### Finding a crystal with a set substitution energy among tin-doped crystals

Which of these 10 tin-doped crystals has a substitution energy of 1.50 eV, within 0.20 eV? To answer that, the candidates were calculated one at a time with SevenNet-l3i5+D3(BJ) in SevenNet 0.13.0.

Previous calculations provide the distance to the site's neighbours of all candidates, as follows:

```
candidate  crystal structure                                                                defect  mean distance to neighbours (Å)
LiInI2Br2               P2/m                                            Sn-doped, cell of 24 atoms                             2.85
Sb2Se3                     –                                     Sn-doped, sheet, cell of 35 atoms                             2.92
ScGaIn2O6                 R3                                            Sn-doped, cell of 40 atoms                             2.15
Ga2TeS2               I4_1md                                            Sn-doped, cell of 30 atoms                             2.60
Ga4Te2SeS               P3m1                                            Sn-doped, cell of 32 atoms                             2.76
CaP                    P-62m                                            Sn-doped, cell of 36 atoms                             2.45
GaInSe2               P6_3mc  Sn-doped, −1.5% biaxial strain in the (0001) plane, cell of 32 atoms                             2.71
SbSI                    Pnma                                            Sn-doped, cell of 24 atoms                             2.72
SiO2                      P1                                            Sn-doped, cell of 48 atoms                             1.94
LaLuY2O6                P3m1                                            Sn-doped, cell of 40 atoms                             2.42
```

For tin-doped crystals, earlier results suggest a trend: the distance to the site's neighbours and the substitution energy tend to move in opposite directions, so those with a larger distance to the site's neighbours mostly have a lower substitution energy. This guides which one to pick.

I started with Sn-doped Ga2TeS2, which gives 0.85 eV. The value is too low. Going to a smaller distance to the site's neighbours leads to Sn-doped LaLuY2O6 at 2.42 Å, which gives 6.06 eV. Too high, so the next choice is a crystal whose distance to the site's neighbours is larger. That is Sn-doped CaP, at 2.45 Å, and it comes out at 1.59 eV. At 1.59 eV, the result for Sn-doped CaP is within the tolerance, and the search stops after three runs.